We determine the pressure for which the density of VTe2 (P6_3mc) equals 6.860 g/cm³ within 0.020 g/cm³, and we do so by running rev-vdW-DF2 calculations in VASP. Our runs are limited to the settings 0, 0.5, 1 and 2 GPa.

The search starts at 2 GPa, where the result is 7.135 g/cm³. The current value is too high, and pressure raises the density. The next setting is therefore 1 GPa. It returns 6.954 g/cm³.

Drawing a straight line through the last two results, we place the target at about 0.48 GPa. At 0.5 GPa, the nearest setting we can use, the result is 6.846 g/cm³. The result falls within the tolerance, so no further run is needed.